At which pressure does the lattice parameter a of RbVCrO6 (Imma) reach 6.827 Å, within 0.006 Å? We answer this with r2SCAN+rVV10 calculations in the unnamed plane-wave code. Runs are only possible at the settings 0, 2, 4 and 6 GPa.

Starting at 6 GPa, the result is 6.759 Å. The current result is too low, and pressure usually shortens the lattice parameters. The search therefore moves to 2 GPa and obtains 6.815 Å. The change was in the right direction but too small. A run at 0 GPa yields 6.845 Å. The closest result is 6.815 Å for 2 GPa, which is still outside the tolerance. Its neighbour setting gives a result on the other side of 6.827 Å, so the target lies between 0 GPa and 2 GPa. A straight line through both results crosses the target at about 1.2 GPa.